BiSbS3 (C2): which biaxial strain in the (100) plane gives an effective hole mass of 1.09 mₑ, to within 0.01 mₑ? Calculations with r2SCAN in VASP should answer this. These calculations use geometries relaxed earlier with PBE. The available settings are 0, +1.2, +2.4 and +3.6 %. No runs are possible between or beyond them.

The first calculation, at 0 %, comes out at 1.03 mₑ. A value below the target at the end of the range leaves only one direction open. The run with +1.2 % comes next and gives 1.06 mₑ.

From a linear estimate the target lies at about +2.4 %. The run at +2.4 %, as near as is available, gives 1.09 mₑ. This is close enough to 1.09 mₑ, so the search ends here, after three runs.

All runs described above are listed below in the order in which they were made.

| strain (%) | hole mass (mₑ) |
|---|---|
| 0 | 1.03 |
| 1.2 | 1.06 |
| 2.4 | 1.09 |